The goal is the biaxial strain in the (001) plane at which InP (zinc blende) has a maximum zone-centre phonon frequency without LO shift of 290.57 cm⁻¹, to within 1.00 cm⁻¹. Runs use PBE in VASP 6.6.1. The calculations can be run at -4.5, -3, -1.5 and 0 % and at no other settings.

Starting at 0 %, the result is 283.20 cm⁻¹. Since the first run already sat at the end of the range and fell short of the target, only settings on one side are left. Next is -3 %: 298.63 cm⁻¹. A straight line through the last two runs reaches the target at about -1.4 %. The nearest available setting is -1.5 %, which gives 290.90 cm⁻¹. This is within the tolerance, so the search ends.

The runs discussed on this page are summarised in the table below, in the order they were made.

| strain (%) | max. phonon at Γ, no LO shift (cm⁻¹) |
|---|---|
| 0 | 283.20 |
| -3 | 298.63 |
| -1.5 | 290.90 |